# The lattice parameter a of HfSn3O8 (Pmmm) as a function of share of Sn replaced by Si

The question is this. At which share of Sn replaced by Si does the lattice parameter a of HfSn3O8 (Pmmm) reach 2.95 Å, within 0.02 Å? We answer it with calculations using PBEsol in GPAW. The available settings are limited to 0, 33.3, 66.7 and 100 %. Other settings cannot be computed.

The search begins at 33.3 %, and this run gives 3.09 Å. We are above the target so far. To learn which way to go, we calculate at 100 % as well, which gives 2.82 Å. Following the straight line through the last two runs leads to about 68 %. So the next run is at 66.7 %, which yields 2.96 Å. That is close enough to 2.95 Å, and we can stop here.

Here are all the runs from this text, set out in order. The first row is the first run made.

| share replaced (%) | a (Å) |
|---|---|
| 33.3 | 3.09 |
| 100 | 2.82 |
| 66.7 | 2.96 |